Using PBE in CP2K, we searched for the share of Ga replaced by Al that brings the mean nearest-neighbour distance of Ga3In4As7 (C2) to 2.559 Å, with a tolerance of 0.001 Å. The set of settings we were able to run comprises 0, 33.3, 66.7 and 100 % and nothing else.

A first run at 66.7 % yielded 2.555 Å.

Since the value was below the target and one run alone gave no indication of direction, we tried 100 % next and obtained 2.551 Å.

From a linear estimate based on the last two runs we expected the target at about 33 %, so we ran at 33.3 %, the closest setting available, and obtained 2.559 Å.

Since this is within the tolerance, the search was complete.